**Which strain along [1-100] under uniaxial stress gives AlGa5As6 (P3m1) the wanted volume per atom**

Question: at which strain along [1-100] under uniaxial stress does the volume per atom of AlGa5As6 (P3m1) reach 23.77 Å³, within 0.02 Å³? Answered by calculations with GFN1-xTB in tblite. Settings that can be run are limited to -1.6, -0.8, 0, +0.8 and +1.6 %.

Starting at 0 %, the result is 23.68 Å³.

With the value too low, +1.6 % is taken next, since stretching a crystal usually gives it more volume. Obtained: 23.85 Å³.

The last two runs, joined by a straight line, put the target near +0.85 %. At +0.8 %, the nearest setting, the result is 23.76 Å³.

That meets the target 23.77 Å³ within tolerance. Search stopped after three runs.